Dependence of the maximum zone-centre phonon frequency without LO shift of YScSi2O7 (C2) on biaxial strain in the (001) plane

The search described here concerns the biaxial strain in the (001) plane at which the maximum zone-centre phonon frequency without LO shift of YScSi2O7 (C2) attains 1027 cm⁻¹, allowing a deviation of 2 cm⁻¹. It relies on calculations with PBEsol, run in the unnamed plane-wave code. Calculations can be performed only at the following settings: 0, +1.2, +2.4 and +3.6 %.

An initial calculation at +3.6 % yields 998 cm⁻¹.

The search began at the edge of the range of settings, where the computed value proved too low. All remaining candidates lie on a single side, and among them +1.2 % is examined next, with a result of 1026 cm⁻¹.

The value falls within the accepted tolerance, which brings the search to an end after two runs.